The task is to identify which of 15 crystals that contain sodium has an effective electron mass of 0.183 mₑ within 0.020 mₑ. Candidates are calculated one after another with PW91, using FLEUR. Structural relaxation was carried out with PBEsol before the calculations reported here. Values of band gap from earlier calculations are given below for all candidates.

```
candidate    structure  band gap (eV)
NaCl         rock salt          5.182
NaLi3Br4         Pm-3m          4.776
Na2LiF3           Immm          6.832
NaIn2AgS4         C2/m          0.935
Na3LiBr4         Pm-3m          4.346
Na2Zn3Te4        P-43m          0.978
NaBiS2            R-3m          1.487
BaNa4S2Br2      P4/mmm          2.236
NaScSe2           R-3m          1.221
Na2Sb2Te3Se         Pm          0.725
NaBiSe2           R-3m          1.120
NaLi2F3           Immm          7.654
NaLiZn3Te4       P-43m          1.323
BaNa4S2Cl2      P4/mmm          2.395
NaMgHBr2          Pmmm          3.704
```

Earlier results for crystals that contain sodium show that those with a larger band gap mostly have a larger effective electron mass. This was used to guide the choice of candidates. A first calculation is performed for NaLi3Br4 and yields an effective electron mass of 0.340 mₑ. A crystal with a smaller band gap is required because the result lies above the target. BaNa4S2Cl2, with a band gap of 2.395 eV, is calculated next and gives 0.377 mₑ. For BaNa4S2Cl2, the deviation from the target increased rather than decreased, indicating that the band gap does not fully account for the result. The search proceeds nonetheless. Since the value is too high, the search moves to a smaller band gap. For NaIn2AgS4, with 0.935 eV, 0.157 mₑ is obtained. The straight line through the latest two results reaches the target near a band gap of 1.108 eV. NaBiSe2, whose band gap of 1.120 eV is the closest of the remaining candidates, is calculated next and gives 0.170 mₑ. As this value lies within the tolerance of the target, the search among the crystals was concluded with this candidate.